Which biaxial strain in the (0001) plane brings the Fermi velocity of AuPd (R-3m) to 5.042 ×10⁵ m/s, within 0.020 ×10⁵ m/s? Calculations with PBE in VASP 6.6.1 can answer this. Before these calculations, the structures were relaxed with a different method, PBEsol. Runs are possible at -1, -0.5, 0, +0.5 and +1 % and at no other settings.

At -1 %, the calculation gives 5.303 ×10⁵ m/s. An extreme setting was used first, and the value it produced is too high. The remaining options are all on one side, so the next run is at -0.5 %, with the result 5.192 ×10⁵ m/s.

A straight line through the last two runs reaches the target at about +0.18 %. The nearest available setting is 0 %, which gave 5.093 ×10⁵ m/s. Going further in the same direction, at +0.5 %, the result was 5.002 ×10⁵ m/s. This concludes the search without success. The results for 0 % and +0.5 % lie on either side of the target of 5.042 ×10⁵ m/s, and no setting exists between them, but both miss the tolerance. Closest is +0.5 %, which gives 5.002 ×10⁵ m/s. Linear interpolation puts the target at approximately +0.28 %.

The full set of runs, in the order in which they were carried out, is given below.

| strain (%) | mean Fermi velocity (×10⁵ m/s) |
|---|---|
| -1 | 5.303 |
| -0.5 | 5.192 |
| 0 | 5.093 |
| 0.5 | 5.002 |